**Finding the pressure that gives Be4TeO7 (F-43m) a chosen volume per atom**

Here the volume per atom of Be4TeO7 (F-43m) should come out at 9.01 Å³, within 0.02 Å³. The unknown is the pressure. We search for it with PBEsol runs in VASP. We can only run the calculations at 0, 3, 6 and 12 GPa.

A first calculation at 0 GPa gives 9.16 Å³.

The result so far is too high. Physics gives a guide here: pressure lowers the volume per atom. Following it, we choose 3 GPa and obtain 9.02 Å³. This is within the tolerance, so the search ends.